Screening crystals that contain silicon for a target transverse speed of sound

Which of 14 crystals that contain silicon has a transverse speed of sound of 1.690 km/s, within 0.080 km/s? We calculate the transverse speed of sound one candidate at a time with SevenNet-l3i5 in SevenNet. We start from the mean nearest-neighbour distance of the candidates, as found in earlier calculations.

```
candidate              mean nearest-neighbour distance (Å)
NiRu5Si3Ge3 (Imm2)                                   2.550
Ru4SiGe3 (R3)                                        2.430
MnSi (CsCl type)                                     2.440
NiRuSi2 (P4/mmm)                                     2.486
Sc2SiGeO7 (Cm)                                       1.763
Ti2WMoSi4 (Pmm2)                                     2.569
Ni6IrRuSi6Ge2 (R3)                                   2.349
NbSi2Ge4Pb (Pm)                                      2.520
Si7Sn9 (P3m1)                                        2.607
HfCoNiSi2 (I-4m2)                                    2.381
TiCoSi (half-Heusler)                                2.401
HfPtSi (half-Heusler)                                2.641
CoNiRu2Si8 (R3m)                                     2.354
Si3GeSn2C4 (R3m)                                     2.013
```

Earlier results for crystals that contain silicon show that those with a larger mean nearest-neighbour distance mostly have a lower transverse speed of sound, which guides our choice among them. Sc2SiGeO7 comes first, and its transverse speed of sound is 4.010 km/s. The value is above the target. The next candidate should have a larger mean nearest-neighbour distance. NiRuSi2 has 2.486 Å, and it gives 2.631 km/s. To bring the value down, the search moves to a larger mean nearest-neighbour distance and takes HfPtSi (2.641 Å), which gives 1.710 km/s. That matches the target of 1.690 km/s, so this is the crystal sought.